The task was to find, by calculation with r2SCAN in VASP, the thickness of a film with (010) faces at which HfTiN (Cmmm) has a density of states near the Fermi level of 0.81 states/eV per atom within 0.01 states/eV per atom. Keep in mind that we can run it at 3.7, 7.5, 11.2 and 14.9 Å, and at no other setting.

At 14.9 Å, the first calculation gave 0.70 states/eV per atom. Next comes 7.5 Å, with a result of 0.81 states/eV per atom. The reason for this choice is that the first run, at an end of the available settings, gave a value that was too low, which leaves only one side open. That meets the target within the tolerance, so there was no need to go further. In all, the search used two runs.